Search among crystals of space group P3m1 for a wanted effective electron mass

Calculations with LDA in SIESTA were run one candidate at a time to find which of 11 crystals of space group P3m1 had an effective electron mass of 0.195 mₑ, within 0.010 mₑ. The geometries came from an earlier relaxation with PBE. Before the search began, we collected the band gap of each candidate from earlier calculations, as shown in the table.

```
candidate,band gap (eV)
RbLiS2,0.93
CsLiS2,0.79
Ga3As2P,0.39
Al2Ga3In3P8,0.69
MgZn3O4,1.25
Al2GaAsP2,1.16
ZrHfSnO6,2.29
Al6Sb2As3P,0.32
Y2GaN3,0.54
Al3InN4,1.47
KLiS2,0.95
```

For crystals of space group P3m1, earlier results had shown that the band gap and the effective electron mass mostly rose together, with a larger band gap giving a larger effective electron mass. We relied on this when choosing.

The first candidate was Ga3As2P, whose effective electron mass came out at 0.032 mₑ.

With the result too low, we chose RbLiS2, whose band gap of 0.93 eV was larger. Its calculation gave 0.443 mₑ.

The last two results, joined by a straight line, suggested a band gap of about 0.60 eV. The next run was therefore for Y2GaN3, at 0.54 eV, and gave 0.197 mₑ.

With this result close enough to 0.195 mₑ, the search among the crystals was complete.